Searching crystals of space group P2_1/c for a wanted minimum direct gap

Using LDA in Quantum ESPRESSO 7.5, we calculate the minimum direct gap of 9 crystals of space group P2_1/c one at a time until one comes to 3.335 eV, within 0.100 eV. We took the crystal structures as relaxed beforehand with PBEsol.

The mean atomic mass needs no new calculation. The values for all candidates are these:

| candidate | mean atomic mass (u) |
|---|---|
| NaCO2 | 16.7 |
| WTeO6 | 50.9 |
| CaLa2HfO6 | 59.2 |
| Pb2P2O7 | 53.5 |
| CaLa2TiO6 | 46.2 |
| PdPtSe4 | 102.9 |
| OsSbSe | 130.3 |
| La2ZrPbO6 | 67.2 |
| BaLa2ZrO6 | 60.2 |

For crystals of space group P2_1/c, earlier results suggest that the minimum direct gap is mostly smaller where the mean atomic mass is higher. We let this guide the search.

Our first choice is PdPtSe4. Its minimum direct gap is 0.477 eV.

To bring the result up, we choose CaLa2TiO6, whose mean atomic mass is lower at 46.2 u. The calculation gives 3.296 eV.

With this result inside the tolerance, the search has found its crystal after two runs.